Calculations with r2SCAN+rVV10 in the unnamed code are used to establish the biaxial strain in the plane normal to [001] that gives PbI2 (CdI2 type) a width of the top valence band of 0.86 eV, to within 0.03 eV. Calculations are available only at the settings -4.79, 0, +0.91 and +3.91 %.

A first calculation is made at +3.91 %, with the result 0.70 eV.
The first run was made at an extreme of the available settings, and the value obtained was too low. Only the settings on one side therefore remain, and +0.91 % is taken next. It gives 0.84 eV.
With this result inside the tolerance, the search is complete after two runs.